Searching crystals that contain tellurium for a chosen volume per atom

The question is which of 10 crystals that contain tellurium has a volume per atom of 12.921 Å³, within 0.500 Å³. We calculate the volume per atom one candidate at a time, with PET-OMat-S+D3(BJ) in UPET. The following table shows the mean atomic mass, which is known for every candidate.

| candidate | structure | mean atomic mass (u) |
|---|---|---|
| Mg6Te2Se3S | P3m1 | 55.83 |
| NaScTe2 | I4/mcm | 80.79 |
| BiSb3Te4Se2 | Cm | 124.26 |
| Ga8Te2Se3S3 | P3m1 | 71.63 |
| Bi4Sb2Te3Se4S2 | P-1 | 122.82 |
| Cd3Te2Se | P3m1 | 111.90 |
| Sc2Bi2Te3Se3 | Cm | 112.76 |
| VTeO4 | P2_1/c | 40.42 |
| Y2Ni2SiTe | R3m | 75.15 |
| BiSb5Te9 | Cm | 131.08 |

For crystals that contain tellurium, earlier results suggest that where the mean atomic mass is higher, the volume per atom is mostly larger as well. That points us toward the next candidate. Our first choice is Ga8Te2Se3S3. The result is 24.605 Å³. Too high. The next candidate, VTeO4, has a lower mean atomic mass of 40.42 u and gives 12.725 Å³. That matches the target of 12.921 Å³, so this crystal is the one sought.